Among 11 crystals that contain barium, we are looking for one with a maximum zone-centre phonon frequency without LO shift of 810 cm⁻¹, within 20 cm⁻¹. We compute the maximum zone-centre phonon frequency without LO shift for one crystal after another, using r2SCAN in the unnamed plane-wave code. Earlier calculations give us the mean nearest-neighbour distance of every candidate, as listed here:

| candidate | structure | mean nearest-neighbour distance (Å) |
|---|---|---|
| Ba2SrTi3O9 | Pmm2 | 2.0760 |
| Ba2ScTaO6 | Fm-3m | 2.1932 |
| BaLiScTeO6 | F-43m | 2.0893 |
| Ba2TaGaO6 | Fm-3m | 2.1734 |
| BaTiO3 | P4mm | 2.0838 |
| BaTiAl2O6 | R32 | 1.9188 |
| BaLiF3 | cubic perovskite | 2.1558 |
| BaSrO4 | Cmmm | 1.8704 |
| BaW2S6 | C2/m | 2.4176 |
| BaCdBiF | P4/nmm | 2.8518 |
| BaCd2P2 | P-3m1 | 2.7869 |

We can use a trend from earlier results: among crystals that contain barium, when the mean nearest-neighbour distance goes up, the maximum zone-centre phonon frequency without LO shift mostly goes down. So when the maximum zone-centre phonon frequency without LO shift should be lower, we pick a candidate whose mean nearest-neighbour distance is larger. Starting with BaLiScTeO6, the maximum zone-centre phonon frequency without LO shift is 768 cm⁻¹. With the value below the target, BaTiO3 is tried next for its smaller mean nearest-neighbour distance of 2.0838 Å. The result is 552 cm⁻¹. BaTiO3 doesn't follow the rule of thumb, since its result lies further from the target. So there is more to it than the mean nearest-neighbour distance. As the result falls short of the target, BaTiAl2O6, with a smaller mean nearest-neighbour distance of 1.9188 Å, is calculated next and gives 804 cm⁻¹. That settles it: this is the crystal we were looking for, found after three runs.